### Searching crystals of space group P3m1 for a given volume per atom

We search 9 crystals of space group P3m1 for a volume per atom of 12.64 Å³, allowing 0.50 Å³. The candidates are calculated one after another with PBE, using VASP. The following table gives the known mean atomic mass for each candidate.

```
candidate    mean atomic mass (u)
ScAl2BN4                       21
AlB2PN2                        18
V4CN3                          32
AlGa3As2P2                     56
MgCd3O4                        53
Ge2Sn2Pb3C3                   104
ZrSi2C3                        31
TaCrP2                         74
Mg6Te5Se                       72
```

Earlier results for crystals of space group P3m1 show that those with a higher mean atomic mass mostly have a larger volume per atom. This guides the choice.

Our first choice is AlGa3As2P2, and its volume per atom is 22.23 Å³. This is too high, so the next candidate should have a lower mean atomic mass: ScAl2BN4, with 21 u. It gives 10.50 Å³. The linear estimate from the last two results is a mean atomic mass of about 27 u. Of the crystals left, ZrSi2C3, at 31 u, is nearest, and it gives 12.42 Å³. Since this result lies within the tolerance, this crystal is the one sought.